The question is which of 11 crystals of two elements has a Fermi velocity of 7.051 ×10⁵ m/s, within 0.200 ×10⁵ m/s. I calculate the Fermi velocity with LDA in PySCF 2.15.1, one candidate at a time. For the structures, I rely on relaxations done with r2SCAN+D3(BJ) before the present calculations.

The mean atomic mass is known for all candidates, as listed below.

```
candidate  structure  mean atomic mass (u)
AsS        NiAs type                    53
HgCl       CsCl type                   118
GeC        rock salt                    42
SiTe2      CdI2 type                    94
InS        rock salt                    73
CuSe          P4/nmm                    71
CuTe            Pmmn                    96
GeC          WC type                    42
HfTe2      CdI2 type                   145
HgCl       rock salt                   118
GeC        NiAs type                    42
```

I let earlier results for crystals of two elements guide the choice. In those, the Fermi velocity is mostly lower where the mean atomic mass is higher.

1. For HgCl (CsCl type), the first candidate, the Fermi velocity comes out at 4.188 ×10⁵ m/s.
2. The result falls short, so a crystal with a lower mean atomic mass comes next. For CuSe (71 u) I get 4.616 ×10⁵ m/s.
3. The value is too low. Next is GeC (rock salt), with a lower mean atomic mass of 42 u, and it gives 6.948 ×10⁵ m/s.

This lies within the tolerance, so the search ends with this crystal after three runs.